### Target effective hole mass in crystals that contain strontium: a candidate search

The question is which of 12 crystals that contain strontium has an effective hole mass of 1.291 mₑ, within 0.070 mₑ. The effective hole mass is calculated for one candidate at a time with PBEsol in GPAW 26.7.0.

Values of minimum direct gap known from earlier calculations are listed below for each candidate:

```
candidate   structure  minimum direct gap (eV)
BaSrTi2O6       Fm-3m                      1.8
SrAl2SnO6       I-42m                      1.0
SrMgS2         P4/mmm                      1.6
Sr2ScTaO6      P4/mmm                      1.4
Na2SrGeS4       I-42m                      2.4
Sr2NbSbO6        I4/m                      1.2
NaSrSb          P-62m                      1.0
CsSr2AsCl2      P-6m2                      0.5
BaSrAs4O12       P2/m                      3.5
SrF2             Pnma                      7.2
SrLi3GaTe4      P-43m                      0.8
SrWS4          I4_1/a                      1.1
```

For crystals that contain strontium, earlier results show that a larger minimum direct gap mostly goes with a larger effective hole mass. This was used to guide the choice.

A first calculation for NaSrSb yields 0.250 mₑ.

The value is too low. A candidate with a larger minimum direct gap, BaSrAs4O12 at 3.5 eV, was calculated next and yields 2.410 mₑ.

Taking the last two results as a straight line, the target corresponds to a minimum direct gap of roughly 2.2 eV. Na2SrGeS4 (2.4 eV) is the nearest remaining candidate, and 1.230 mₑ is obtained for it.

This crystal meets the tolerance and is the one that was looked for.